Going through crystals of three elements to match a minimum direct gap

Which of 13 crystals of three elements has a minimum direct gap of 4.44 eV, within 0.20 eV? To find out, we run PBEsol0 calculations in VASP, one candidate per run. Before any of these calculations, the crystal structures had been relaxed with PBEsol, which is another method. Each candidate comes with a known mean atomic mass:

| candidate | mean atomic mass (u) |
|---|---|
| SrTiO3 (cubic perovskite) | 36.7 |
| NaAgSe (P4/nmm) | 69.9 |
| Li8SO3 (P-42m) | 11.3 |
| RbLiO (P4/nmm) | 36.1 |
| MgTiO3 (R-3) | 24.0 |
| RbYO2 (R-3m) | 51.6 |
| Y2GaN3 (I4/mmm) | 48.3 |
| HfSiO4 (Cmmm) | 45.1 |
| LaYO3 (P3m1) | 55.2 |
| Pb2TeS (R-3m) | 143.5 |
| TaBiO4 (Cmmm) | 75.7 |
| HfNiGe (half-Heusler) | 103.3 |
| GaIn2As3 (P3m1) | 87.4 |

Here is what guides the choice: among crystals of three elements, a higher mean atomic mass mostly goes with a smaller minimum direct gap, going by earlier results. First up is Pb2TeS, at 1.41 eV. Below the target. Next is GaIn2As3, whose mean atomic mass is lower at 87.4 u, giving 0.95 eV. That didn't go as expected. With GaIn2As3 we landed further from the target, so clearly the mean atomic mass isn't all that matters. Since the result is too low, the search turns to MgTiO3, whose mean atomic mass is lower at 24.0 u. Its result is 6.00 eV. A straight line through the last two results puts the target at a mean atomic mass of about 43.6 u. Of the candidates left, HfSiO4 is nearest, at 45.1 u, and gives 4.15 eV. If the change between the last two results were linear, the target would sit at a mean atomic mass of about 41.8 u. Among those left, SrTiO3 is closest at 36.7 u. It gives 4.31 eV. Here we have it: this crystal is the one we wanted.